The aim is to find the biaxial strain in the (010) plane at which Ga3InO6 (Cm) has a band gap of 3.794 eV, within 0.010 eV. Each run is a B3LYP calculation in the unnamed code. Before these calculations, all structures were relaxed with PBE. Runs are possible at -3, -2, -1 and 0 % only.

Starting at 0 % gives 3.675 eV. Because the first run sat at the edge of the range and its value was too low, the search can only move in one direction. −1 % is next and yields 3.771 eV. The last step went in the right direction but not far enough. The next run, at −2 %, goes further and gives 3.827 eV. The search ends without a match. Interpolating linearly between −2 % and −1 % puts 3.794 eV near −1.4 %, but no available setting lies there. −1 % comes closest, at 3.771 eV.